### Density of states near the Fermi level across films with (11-20) faces: search for a target value

Goal: a density of states near the Fermi level of 1.0 states/eV per atom (tolerance 0.1 states/eV per atom) among 13 films with (11-20) faces. Method: PBEsol in GPAW 26.7.0, one candidate per run. I start from the mean nearest-neighbour distance of the candidates, which earlier calculations have already determined. The values are listed below.

| candidate | crystal structure | film | mean nearest-neighbour distance (Å) |
|---|---|---|---|
| SrMn2As2(11-20) | P-3m1 | 7.9 Å | 2.4988 |
| HfTi2(11-20) | P-6m2 | 4.7 Å | 2.7129 |
| TaSiC2(11-20) | P6_3mc | 8.0 Å | 1.9067 |
| Nb2AlC(11-20) | P6_3/mmc | 4.6 Å | 2.2649 |
| Nb2Al(11-20) | P6_3/mmc | 4.6 Å | 2.6735 |
| TiWC(11-20) | P3m1 | 4.5 Å | 2.0338 |
| SrAlGa(11-20) | P-6m2 | 4.4 Å | 2.7155 |
| TiAl3Cu(11-20) | P3m1 | 4.2 Å | 2.5571 |
| Na3N(11-20) | P6/mmm | 8.9 Å | 2.3662 |
| TaNbC2(11-20) | P-6m2 | 3.7 Å | 2.0844 |
| TiCu(11-20) | WC type | 5.3 Å | 2.4632 |
| AlB2(11-20) | – | 8 Å, Al at the surface | 1.9097 |
| ZrHfC2(11-20) | R-3m | 9.8 Å | 2.2204 |

Earlier results for films with (11-20) faces link the two properties: a larger mean nearest-neighbour distance mostly means a higher density of states near the Fermi level. I pick the candidate accordingly.

My first calculation was for ZrHfC2(11-20). It gave 0.3 states/eV per atom. The result is below the target. Next came Nb2Al(11-20), with a larger mean nearest-neighbour distance of 2.6735 Å, which gave 1.0 states/eV per atom. This is the crystal the search was meant to find, and no further candidates need checking.